The question is which pressure brings the lattice parameter a of Al2Ga6TeSe7 (P3m1) to 3.7196 Å, within 0.0070 Å. Calculations with r2SCAN+D3(BJ) in GPAW answer it. Runs are available only at 0, 2, 4 and 8 GPa.

Run 1 at 0 GPa yields 3.7942 Å. Current result: too high. Because pressure usually shortens the lattice parameters, the search moves to 2 GPa. Result: 3.7533 Å.

By a linear estimate the target lies at about 3.6 GPa. The next run is at the nearest available setting, 4 GPa: 3.7174 Å. The target is 3.7196 Å, and this result is within tolerance. The search ends after three runs.